### The strain along [0001] under uniaxial stress at which AlGaIn6N8 (P3m1) reaches a target volume per atom

For AlGaIn6N8 (P3m1), we search for the strain along [0001] under uniaxial stress that brings the volume per atom to 14.56 Å³. A result within 0.02 Å³ counts as a match. The method is PET-OMat-S, and the program is UPET. The runs are limited to -4.5, -3, -1.5 and 0 %.

We start at 0 %. The result is 14.71 Å³. It is known that stretching a crystal usually gives it more volume. The current value is too high, so the next setting was -3 %. This run gave 14.49 Å³. Fitting a straight line to the last two runs, we expect the target at about -2.0 %. We run at -1.5 %, as close as we can get. The result is 14.60 Å³. The settings -3 % and -1.5 % are neighbours. The target of 14.56 Å³ lies between their results. Neither result is within the tolerance. The closest one is -1.5 %, with 14.60 Å³. A straight line between the two results reaches the target at about -2.0 %.